PBE calculations in GPAW 26.7.0 are used to find the thickness of a film with (010) faces at which the minimum direct gap of Zn4SeS3 (Cm) equals 2.261 eV to within 0.007 eV. Runs are available at 3.9, 5.9, 7.8 and 9.8 Å and at no other settings.

Starting at 9.8 Å, we get a result of 2.163 eV. With the starting setting at the edge of what is available and its result below the target, the search can only proceed in one direction. It moves to 7.8 Å, where the calculation returns 2.261 eV. The result is close enough to the target of 2.261 eV, and no further runs are needed.